For InAg2Au (P3m1), the biaxial strain in the (11-20) plane is sought at which the strain normal to the plane equals -3.1 % to within 0.4 %. The calculations use PBE in SIESTA. The runs are restricted to the settings -2.4, -1.2, +1.2 and +2.4 %. Intermediate values cannot be computed.

The initial run at +1.2 % gives a value of -1.9 %.

As a crystal that is stretched in a plane usually gets thinner across it, and the present result is too high, the setting +2.4 % lies on the appropriate side. Its run gives -3.1 %.

This is within the tolerance, and the search ends here.